The aim is to find the pressure at which the mean nearest-neighbour distance of Cs2Pb2I3Br3 (Pmmm) reaches 3.243 Å, within 0.004 Å. This is determined from PBEsol calculations in the unnamed code. No runs can be made at settings other than 0, 0.5, 1 and 2 GPa.

The first run, at 1 GPa, gives 3.194 Å.

So far the result is too low. It is known that pressure usually brings the atoms closer together. This points to 0.5 GPa as the next setting, and it gives 3.217 Å.

From a straight line through the two latest points, the target lies at about -0.07 GPa. At 0 GPa, the nearest setting, the result is 3.242 Å.

This meets the target within the tolerance. The search ends after three runs.